# Hf3TiS8 (single layer): band gap against biaxial strain in its plane

This search varies the biaxial strain in its plane for Hf3TiS8 (single layer). The target is a band gap of 0.707 eV, give or take 0.020 eV. The calculations use PBEsol in GPAW. The settings available for runs are -2, -1, 0, +1 and +2 %, and no others.

At 0 %, the first run yields 0.559 eV. This lies below the target. A second run at -2 % should show which way to go. It yields 0.357 eV. Drawing a straight line through the last two results gives about +1.5 %. The nearest setting we can use is +1 %. There the value is 0.642 eV. By a linear estimate, the target lies at about +1.7 %. The next run is at +2 %, the nearest available setting. It yields 0.716 eV. This falls within the tolerance of the target value, 0.707 eV. The search ends after four runs.

The following table collects every run, in order of execution.

| strain (%) | band gap (eV) |
|---|---|
| 0 | 0.559 |
| -2 | 0.357 |
| 1 | 0.642 |
| 2 | 0.716 |